The goal here is to find the biaxial strain in the (001) plane at which ZrHfNb2O8 (Pmm2) has a mean nearest-neighbour distance of 2.0423 Å, within 0.0010 Å. We answer this with PBEsol, using VASP 6.6.1. The set of allowed settings is limited to -1, -0.5, 0, +0.5 and +1 %.

We start at 0 %. This gives 2.0466 Å. We know that stretching a crystal usually moves its atoms apart. With the current value too high, this points to −1 % as the next setting, which gives 2.0367 Å. A straight line through the last two runs reaches the target at about −0.43 %. The nearest available setting is −0.5 %, which gives 2.0416 Å. This meets the tolerance, and the search finishes.